### Selecting among crystals of space group F-43m by minimum direct gap

This section follows a search through 11 crystals of space group F-43m for a minimum direct gap of 1.4 eV, with a tolerance of 0.2 eV, where each candidate was calculated in turn with mBJ in VASP 6.6.1. The crystal structures used here had been relaxed beforehand with r2SCAN. The following table gives the known mean atomic mass of each candidate.

```
candidate   mean atomic mass (u)
MgZnAl4O8                     23
MgZnIn4O8                     48
Si7SnC8                       26
BaLiLaTeO6                    51
LaAgPbTeO6                    68
RbKInAgCl6                    56
BaLaAgTeO6                    61
Si7GeC8                       23
MgZnGa4O8                     35
Si7PbC8                       31
BaNaTiNbO6                    40
```

For crystals of space group F-43m, previous results indicate that the minimum direct gap is mostly smaller when the mean atomic mass is higher, and the search made use of this.

The first calculation, for MgZnAl4O8, gives a minimum direct gap of 6.3 eV. Being too high, the result leads to LaAgPbTeO6, a candidate with a higher mean atomic mass of 68 u. Its calculation gives 0.2 eV. A linear estimate based on the last two results suggests a mean atomic mass of about 59 u. The nearest remaining candidate is BaLaAgTeO6, at 61 u, with a result of 0.2 eV. The value is too low, which points to a crystal with a lower mean atomic mass, and BaLiLaTeO6, whose mean atomic mass is 51 u, yields 3.2 eV. From a straight line through the last two results, the target should lie at a mean atomic mass of about 57 u. Among the remaining crystals, RbKInAgCl6, at 56 u, is closest and gives 2.5 eV. No untried candidate lies in the range where the search now points. The results so far, read together with the guiding rule, indicate a mean atomic mass between 56 u and 61 u for the wanted crystal, and every candidate not yet computed lies outside it. The search therefore concludes here, with RbKInAgCl6 at 2.5 eV as the closest result.